**The energy above the bulk across sheets that contain tin and the crystal closest to a target**

We are looking among 14 sheets that contain tin for one with an energy above the bulk of 0.275 J/m², give or take 0.008 J/m². Each candidate is calculated separately with LDA in CP2K 2026.2.

For each candidate, the mean nearest-neighbour distance is already known from earlier calculations, as listed here.

| candidate | form | mean nearest-neighbour distance (Å) |
|---|---|---|
| SnPbO2 | 4 layers | 2.2331 |
| SnSeS | 4 layers | 2.6122 |
| Sn2SeS3 | single layer | 2.5712 |
| TiSnSe4 | 2 layers | 2.5568 |
| ZrSnS4 | 3 layers | 2.5300 |
| MoSnS4 | single layer | 2.4306 |
| GeSnSe2S2 | single layer | 2.4920 |
| VSnS4 | single layer | 2.3784 |
| SnO2 | 2 layers | 2.0799 |
| ZrTiSn2S8 | single layer | 2.4422 |
| SnF4 | 2 layers | 1.9280 |
| MgSnO2 | single layer | 2.0231 |
| TiSn4S10 | single layer | 2.4998 |
| ZrSnSe4 | single layer | 2.6652 |

We can use what is known for sheets that contain tin. In earlier results, those with a larger mean nearest-neighbour distance mostly had a lower energy above the bulk, so that is how we pick.

The first calculation, for ZrSnSe4, gives an energy above the bulk of 0.221 J/m².

The result falls short, so we pick ZrSnS4, whose mean nearest-neighbour distance is smaller at 2.5300 Å. We get 0.271 J/m².

This is the crystal we were after, found after two runs.